**Search over pressure for a target volume per atom in Cd (hcp)**

The pressure is sought at which Cd (hcp) has a volume per atom of 19.07 Å³ (tolerance 0.08 Å³). Runs are done with PBEsol in GPAW. Calculations are restricted to the settings 0, 2, 4 and 6 GPa.

The first run, at 0 GPa, gives 20.66 Å³. Status: the value is too high. It is known that pressure lowers the volume per atom. Setting 2 GPa lies on the side this indicates, and its result is 20.02 Å³.

The change was in the right direction but too small, so 4 GPa is run next and gives 19.52 Å³. A straight line through the last two runs reaches the target at about 5.8 GPa. The nearest available setting, 6 GPa, gives 19.09 Å³. The search ends here, since the result is close enough to the target. Total: four runs.

All runs from this section are given below in order of execution.

| pressure (GPa) | volume per atom (Å³) |
|---|---|
| 0 | 20.66 |
| 2 | 20.02 |
| 4 | 19.52 |
| 6 | 19.09 |